The task is to pick from 14 crystals that contain magnesium the one whose minimum direct gap comes within 0.300 eV of 2.749 eV. Calculations with DD-r2SCANH in the unnamed code are run for one candidate at a time. The crystal structures used here had been relaxed beforehand with another method, r2SCAN.

Each candidate is listed below together with its mean atomic mass, which is known beforehand.

```
candidate          mean atomic mass (u)
MgSiO3 (Cmcm)                      20.1
Mg2SnO4 (Pbam)                     33.0
MgSiP2 (I-42d)                     28.6
MgSe (rock salt)                   51.6
La2MgTiO6 (R-3)                    44.6
Mg4BeSe5 (I-4)                     50.1
MgCd2Se3 (Cc)                      81.0
Mg2SiGeO6 (C2/m)                   24.5
La2MgHfO6 (R-3)                    57.7
MgO (zinc blende)                  20.2
MgHfN2 (I4_1/amd)                  57.7
MgTiN2 (P3m1)                      25.0
MgO (CsCl type)                    20.2
MgO (rock salt)                    20.2
```

For crystals that contain magnesium, earlier results indicate that mean atomic mass and minimum direct gap mostly run against each other. A higher mean atomic mass tends to mean a smaller value of minimum direct gap, and we let this steer the search.

The search opens with Mg2SiGeO6, whose minimum direct gap is 7.344 eV.

Since the result is too high, we choose La2MgHfO6, whose mean atomic mass of 57.7 u is higher. The calculation gives 7.294 eV.

The value lies above the target, so the next candidate should have a higher mean atomic mass. We take MgCd2Se3, with 81.0 u, and obtain 2.746 eV.

We have therefore found the crystal we were looking for, after three runs in total.